The question addressed by these PBEsol calculations in GPAW is at which biaxial strain in the (111) plane the density of CdTe (zinc blende) equals 5.780 g/cm³, within a tolerance of 0.008 g/cm³. Only the settings 0, +0.75, +1.5 and +2.25 % were available for the runs.

The first run, at 0 %, gives 5.887 g/cm³.

At this point the result is too high. It is known that stretching a crystal usually lowers its density. This points the search toward +1.5 %, where the value is 5.784 g/cm³. Since this falls within the tolerance, the search is finished.